### Which of the crystals of space group P-3m1 has the wanted minimum direct gap

The goal is to find, among 13 crystals of space group P-3m1, a crystal whose minimum direct gap is 3.04 eV to within 0.10 eV. The minimum direct gap was computed with r2SCAN in VASP 6.6.1, candidate by candidate.

Earlier calculations give the following formation energy for the candidates:

```
candidate,formation energy (eV/atom)
Ca2MgS3,-2.1723
Ti2CN4,-1.0694
KInBr2,-1.4178
Cs2PtC2,-0.2257
LaBiO3,-2.4924
MgSc2HfO6,-3.4802
Sr3SeO2,-2.6488
YInN2,-0.9844
Mg2Cd4Se3S3,-0.9703
Ge2PbSe3,-0.3033
ZrHf2O6,-3.8123
Ba3SeO2,-2.5562
Hf2SnO6,-3.0983
```

Earlier results for crystals of space group P-3m1 show that a higher formation energy mostly goes with a smaller minimum direct gap, so that's a useful guide for picking the next candidate.

Starting with Ca2MgS3, the calculated minimum direct gap is 3.80 eV. Too high. Moving to a higher formation energy, the next candidate is KInBr2 (-1.4178 eV/atom), which gives 3.10 eV. This one meets the target of 3.04 eV, so the search ends here after two runs.